Target in-plane stress of ThAu (Cmcm) by varying the biaxial strain in the (001) plane

Using the unnamed code and r2SCAN, we sought the biaxial strain in the (001) plane at which the in-plane stress of ThAu (Cmcm) comes to 2.008 GPa, with a tolerance of 0.200 GPa. The possible settings are -3, -1.5, +1.5 and +3 %, and no others.

The first run, at +1.5 %, gives 1.551 GPa. The value so far is too low. Since more stretching needs more tensile stress, the next setting is +3 %, which gives 2.708 GPa. The search ends without a match. The target, 2.008 GPa, lies between the results for the neighbouring settings +1.5 % and +3 %, yet both miss it by more than the tolerance. +1.5 % comes closest, at 1.551 GPa. Linear interpolation puts the target near +2.1 %.